This entry determines the share of Te replaced by Se at which ZnTe (zinc blende) attains a mean nearest-neighbour distance of 2.650 Å, within a tolerance of 0.010 Å. The calculations use PET-MAD-S 1.6 and were run in UPET. It should be understood that results can be obtained solely at 0, 25, 50, 75 and 100 %.

A first calculation at 75 % yields 2.489 Å. Being too low, this value calls for a second run, since the direction of change cannot be inferred from one result. At 25 % the value is 2.552 Å.

Proceeding further in the same direction, the next run is made at 0 %. It gives 2.646 Å. The deviation from the target is within the tolerance, and the search ends here.

For reference, every run is collected below in the order of execution.

```
share replaced (%)  mean nearest-neighbour distance (Å)
75                                                2.489
25                                                2.552
0                                                 2.646
```